# Band gap of MgZn3O4 (Pm) as a function of biaxial strain in the (010) plane

At which biaxial strain in the (010) plane does the band gap of MgZn3O4 (Pm) come to 1.543 eV, within 0.004 eV? I used r2SCAN calculations in VASP to find out. Only the settings -0.75, 0, +0.75 and +1.5 % are open to calculation here.

My first run was at 0 %, and the result is 1.626 eV. Too high, but from one run alone I could not tell which way to move. A second run at +1.5 % gives 1.542 eV. That result lies close enough to the target of 1.543 eV, and the search stops after two runs.